### Searching among crystals that contain phosphorus for a target effective electron mass

We screen 9 crystals that contain phosphorus for an effective electron mass of 0.04 mₑ, allowing 0.01 mₑ, with sequential PBE calculations in SIESTA. We relax all crystal structures with PBEsol before these calculations.

Earlier calculations provide the band gap of each candidate, listed in the following table.

| candidate | structure | band gap (eV) |
|---|---|---|
| Ga4SbAs2P | Pmm2 | 0.33 |
| B3P2C6N | P1 | 1.64 |
| SrIn2P2 | P6_3/mmc | 0.41 |
| Mg3P2 | Pn-3m | 1.06 |
| AlGa7As6P2 | Cm | 1.01 |
| Al3In3Sb2As3P | P31m | 0.58 |
| Al7GaAs6P2 | Imm2 | 1.29 |
| LiHgPO4 | Pnma | 1.89 |
| Si2P2S | Cmc2_1 | 1.33 |

For crystals that contain phosphorus, a larger band gap mostly goes with a larger effective electron mass in earlier results. We use this trend to choose the next candidate. SrIn2P2 comes first, with a calculated effective electron mass of 0.07 mₑ. This is too high, so we turn to a crystal with a smaller band gap: Ga4SbAs2P, with a band gap of 0.33 eV, gives 0.04 mₑ. The value matches the target of 0.04 mₑ within the tolerance, so this crystal ends the search after two runs.